## Target strain normal to the plane of NaLiNb2O6 (R3): scan over biaxial strain in the (0001) plane

This search looked for the biaxial strain in the (0001) plane at which NaLiNb2O6 (R3) had a strain normal to the plane of 1.368 %, within 0.100 %. All runs used PBEsol in VASP. Calculations were possible only at -2, -1, +1 and +2 %, so the search was restricted to these settings.

Starting at +2 %, the calculation returned -1.077 %. The next setting followed from physics: a crystal that is stretched in a plane usually gets thinner across it. As the value was too low, we ran -1 %, which gave 0.632 %. The last two runs, joined by a straight line, pointed to about -2.3 %. The next run was therefore made at -2 %, the nearest available setting, and gave 1.332 %. This was close enough to the target, and we stopped the search at that point.